A series of PBEsol+D3(BJ)-ATM calculations in the unnamed code was undertaken to establish the biaxial strain in the (111) plane at which the density of Mg4TeSe3 (Pm-3m) lies within 0.01 g/cm³ of 4.64 g/cm³. Only the settings -2, -1, 0, +1 and +2 % are open to calculation in the present work.

The initial run was made at +1 % and produced 4.52 g/cm³. The value obtained so far is too low. Since stretching a crystal usually lowers its density, the next run was made at 0 %, which gives 4.58 g/cm³. A linear estimate from the last two results places the target at about -1.0 %. The run was made at -1 %, the closest setting available, and yielded 4.64 g/cm³. This value agrees with the target of 4.64 g/cm³ within the tolerance, and the search ends here.